The workflow varies the biaxial strain in the (001) plane for Ba2SrSn3O9 (P4/mmm). It stops when the calculated minimum direct gap is within 0.050 eV of 1.327 eV. All runs use PBEsol in GPAW. Only the settings -3, -1.5, 0, +1.5 and +3 % are available for runs.

The first run is at 0 %. It gives 1.614 eV. The first value exceeds the target. To find the direction, a second run is made at +1.5 %. Its result is 1.352 eV. The target of 1.327 eV is reached within the tolerance. The search stops after two runs.